Which of 11 films with (11-20) faces has a surface energy of 0.70 J/m², to within 0.04 J/m²? The surface energy is calculated with PBE+D3(BJ) in CP2K, one candidate at a time.

Values of mean nearest-neighbour distance for the candidates come from earlier calculations and are given below.

| candidate | crystal structure | film | mean nearest-neighbour distance (Å) |
|---|---|---|---|
| GaAlSb2(11-20) | R3m | 6.6 Å | 2.6719 |
| NaLaO2(11-20) | R-3m | 7.2 Å | 2.2864 |
| CaCd2P2(11-20) | P-3m1 | 6.5 Å | 2.6719 |
| CaCdAsBr(11-20) | P-6m2 | 7.2 Å | 2.7431 |
| AlGaInSb3(11-20) | P3m1 | 6.6 Å | 2.7040 |
| CdSiAs2(11-20) | R3m | 8.2 Å | 2.4009 |
| Al2AsP(11-20) | R3m | 9.9 Å | 2.3697 |
| RbLuSe2(11-20) | R-3m | 4.2 Å | 2.8992 |
| ZnCdSeS(11-20) | R3m | 4.1 Å | 2.3615 |
| GeSnPbC(11-20) | R3m | 4.1 Å | 2.2935 |
| Si2GeC(11-20) | R3m | 7.0 Å | 1.9952 |

Earlier results suggest a rule for films with (11-20) faces. Those with a larger mean nearest-neighbour distance mostly show a lower surface energy, and the next candidate is picked accordingly.

The first candidate is ZnCdSeS(11-20), with a surface energy of 0.46 J/m². Below the target, so the search moves to a smaller mean nearest-neighbour distance. NaLaO2(11-20), with 2.2864 Å, gives 1.28 J/m². Too high. The next candidate should have a larger mean nearest-neighbour distance, so GeSnPbC(11-20) (2.2935 Å) is tried. It gives 0.70 J/m². This is the crystal that was looked for, so the search ends here.